**Width of the top valence band of MgSe (rock salt) as a function of pressure**

The task is to find the pressure at which the width of the top valence band of MgSe (rock salt) reaches 2.38 eV, within 0.02 eV. r2SCAN calculations in the unnamed plane-wave code provide the answer. We can run calculations only at -2, -1, 0, 0.9, 2.1, 4.5, 9, 15 and 30 GPa.

A first calculation at 0 GPa returns 2.47 eV. Too high. Since one point does not fix the direction, a second run at -2 GPa follows and yields 2.38 eV. The result lies within the tolerance, which ends the search after two runs.